### Finding the share of Te replaced by Se that gives MgTe (wurtzite) a target lattice parameter c

I searched for the share of Te replaced by Se at which the lattice parameter c of MgTe (wurtzite) comes to 6.7604 Å, with a tolerance of 0.0300 Å, running LDA in CP2K 2026.2. My runs are limited to 0, 66.7, 83.3 and 100 %, with nothing in between.

At 83.3 % the first calculation gives 6.8871 Å. That is too high, and one run doesn't tell me which way to go, so I made a second run at 0 %. It gives 7.3863 Å. The change moved away from the target, so the next run was at 100 %, in the other direction, which gives 6.7720 Å. Since this is within the tolerance, I ended the search here.